# Matching a desired ionisation energy across films with (11-20) faces

The aim is to identify one of 10 films with (11-20) faces with an ionisation energy of 5.71 eV, accurate to 0.10 eV, and optB88-vdW calculations in CP2K 2026.2 are carried out candidate by candidate. Before these calculations, all structures were relaxed using r2SCAN.

The band gap of each candidate is known from earlier calculations and is listed in the following table.

```
candidate,crystal structure,film,band gap (eV)
ZnHgSeS(11-20),P3m1,4.1 Å,2.0
Pb2TeS(11-20),R-3m,10.9 Å,0.2
BaAgAs(11-20),P6_3/mmc,9.0 Å,0.3
Cs2O(11-20),R-3m,4.1 Å,0.7
CdSnAs2(11-20),R-3m,4.0 Å,1.3
ZnCd4Te5(11-20),R3m,6.8 Å,1.6
GaCuO2(11-20),R-3m,7.4 Å,0.5
SrBi2O6(11-20),P-31m,5.6 Å,0.9
Sc3AlN4(11-20),R-3m,7.7 Å,0.3
InBP2(11-20),R3m,3.6 Å,1.2
```

Earlier results for films with (11-20) faces show that those with a larger band gap mostly have a higher ionisation energy, and this trend guided the choice of candidates.

Sc3AlN4(11-20) is taken as the first candidate and yields 3.68 eV. The value lies below the target, which points to a candidate whose band gap is larger. For CdSnAs2(11-20), with 1.3 eV, the result is 5.33 eV. A straight line through the last two points indicates a band gap of about 1.5 eV, and ZnCd4Te5(11-20), whose band gap of 1.6 eV is the nearest among the rest, returns 5.39 eV. Since the target is undershot, the next candidate is ZnHgSeS(11-20), whose band gap is larger at 2.0 eV, and it returns 6.17 eV. After four runs, the search ends without a match. Both the accumulated results and the selection rule point to a band gap between 1.6 eV and 2.0 eV for the sought crystal, but no remaining candidate lies in this range, and the nearest result, 5.39 eV, belongs to ZnCd4Te5(11-20).